We search 9 crystals of space group I-4 for a maximum atomic spin moment of 4.399 μB, within 0.100 μB, using r2SCAN calculations in the unnamed plane-wave code, one candidate after another.

Before starting, look at the volume per atom of the candidates, which earlier calculations provide:

```
candidate    volume per atom (Å³)
Hf2NbVO8                     10.7
Zr2NbVO8                     10.9
NiCu2SnS4                    19.1
MnCuAgSnSe4                  25.3
MnAlCdAgO4                   13.6
Fe3P                         11.4
ZrHfNbVO8                    10.8
MnCuAgSiTe4                  28.9
MnGaInTe4                    33.4
```

Among crystals of space group I-4, earlier results show that a larger volume per atom mostly goes with a larger maximum atomic spin moment. We use this to choose the next candidate.

The search begins with ZrHfNbVO8, whose maximum atomic spin moment is 1.491 μB. Too low. A larger volume per atom is needed, so MnCuAgSiTe4 (28.9 Å³) is next, giving 4.516 μB. With the value above the target, MnCuAgSnSe4 is chosen for its smaller volume per atom of 25.3 Å³. It yields 4.423 μB. The search among the candidates therefore ends with this crystal, whose result lies within the tolerance.